# Finding the strain along [0001] under uniaxial stress at which CuSn (NiAs type) reaches a given maximum zone-centre phonon frequency without LO shift

Our task is to locate the strain along [0001] under uniaxial stress that brings the maximum zone-centre phonon frequency without LO shift of CuSn (NiAs type) to 266.8 cm⁻¹, within 4.0 cm⁻¹, by means of PBEsol calculations in VASP. The admissible settings for a run are -4.5, -3, -1.5 and 0 %. No other values can be treated.

The calculation at 0 %, our starting point, gives 237.3 cm⁻¹.
The first run was placed at one end of the range of settings, and its result came out too low. Only settings on one side are left to try, so the search moves to -1.5 %, which gives 253.9 cm⁻¹.
Drawing a straight line through the two most recent points, we expect the target at roughly -2.7 %. The closest setting we can use is -3 %. It gives 274.1 cm⁻¹.
The search ends without a suitable setting. The results for -3 % and -1.5 %, which are adjacent settings, lie on either side of 266.8 cm⁻¹, yet neither is within the tolerance. Of the two, -3 % comes closest, giving 274.1 cm⁻¹. Interpolating linearly between them, one would reach the target at about -2.5 %.

We now collect the runs described above in a single table, keeping the order in which they were made.

```
strain (%)  max. phonon at Γ, no LO shift (cm⁻¹)
0                                          237.3
-1.5                                       253.9
-3                                         274.1
```